For InAlN2 (R-3m), we search for the share of Al replaced by Ga that brings the volume per atom to 10.7 Å³, allowing a deviation of 0.1 Å³. All runs use PET-OMat-S in UPET 0.3.1. Only the following settings are available for runs: 0, 33.3, 66.7 and 100 %.

A first calculation at 100 % yields 11.4 Å³. The result at the extreme setting exceeds the target, which leaves settings on a single side. Of these, 66.7 % is the next to run, and it returns 11.2 Å³.

Still short of the target, we go on in the same direction to 33.3 %, which yields 10.9 Å³. If the value changes linearly, the target lies at about 11 %. So we take 0 %, the nearest setting, and find 10.7 Å³. The value falls within the tolerance, so no further runs are needed. In all, the search took four runs.